Which biaxial strain in the (001) plane puts the volume per atom of BaYCuRuO5 (P4mm) at 13.41 Å³, within 0.02 Å³? Calculations with PET-OMat-S in UPET 0.3.1 settle it. Runs are only available at -0.8, 0, +0.8 and +1.6 %.

At +1.6 % the result is 13.52 Å³. Since stretching a crystal usually gives it more volume and the value so far is too high, +0.8 % is the next setting to try. It gives 13.41 Å³. That is within the tolerance, so the search stops here.